# Locating the pressure at which ScInN2 (I4_1/amd) reached the desired lattice parameter a

For ScInN2 (I4_1/amd), the aim was to find the pressure at which the lattice parameter a came to 4.51 Å, to within 0.01 Å. This was done by calculations with PBEsol, using Quantum ESPRESSO 7.5. No settings other than 0, 5, 10 and 15 GPa could be used for the runs.

Starting at 0 GPa, the calculation gave 4.58 Å. So far the result had been too high. It is known that pressure usually shortens the lattice parameters. The search therefore moved to 5 GPa, and this gave 4.54 Å. A straight line through the two most recent runs met the target at roughly 8.8 GPa. Since 10 GPa was the nearest available setting, it was taken next. It gave 4.51 Å. Since the value was within the tolerance, the search concluded, having required three runs in all.

For reference, every run of this search is collected below in chronological order.

```
pressure (GPa),a (Å)
0,4.58
5,4.54
10,4.51
```